We're looking among 12 crystals of two elements for one with a mean nearest-neighbour distance of 2.2734 Å, to within 0.0200 Å. We work through them one by one, using PBE in VASP. Here's the mean atomic mass of each candidate, which we already know:

| candidate | structure | mean atomic mass (u) |
|---|---|---|
| KAu5 | P6/mmm | 170.66 |
| TlF | zinc blende | 111.69 |
| MnCo7 | Cmm2 | 58.43 |
| Ga2Fe | P4/mmm | 65.10 |
| Ag3Au | R-3m | 130.15 |
| CoSi | Pnma | 43.51 |
| MnTe | NiAs type | 91.27 |
| FeCo3 | P4/mmm | 58.16 |
| HfC | WC type | 95.25 |
| AlMo3 | Immm | 78.71 |
| AlW3 | P2/m | 144.63 |
| CuCl | zinc blende | 49.50 |

Earlier results for crystals of two elements show that those with a higher mean atomic mass mostly have a larger mean nearest-neighbour distance. We can use that to guide the choice.

We begin with CuCl and get a mean nearest-neighbour distance of 2.3495 Å.

Since the result is above the target, we pick CoSi with its lower mean atomic mass of 43.51 u. That gives 2.2800 Å.

So the search stops here: this crystal is the one, found after two runs.